# Required strain along [0001] under uniaxial stress for a given transverse strain of BaAlBO3F2 (P-62c)

I need the strain along [0001] under uniaxial stress at which BaAlBO3F2 (P-62c) has a transverse strain of 0.266 %, with a tolerance of 0.030 %. To find it I ran PET-OMAD-S+D3(BJ) calculations in UPET at several settings. The settings open to me are -1.5, -0.75, +0.75 and +1.5 %. Nothing in between can be run.

The first run, at +1.5 %, gives -0.253 %. Status: the value is too low. From physics, a crystal that is stretched in one direction usually shrinks across it. I therefore ran -0.75 % next, which returned 0.136 %. A linear estimate from the last two points puts the target near -1.50 %. I ran the closest setting, -1.5 %, and got 0.275 %. That meets the target within tolerance. I ended the search after three runs.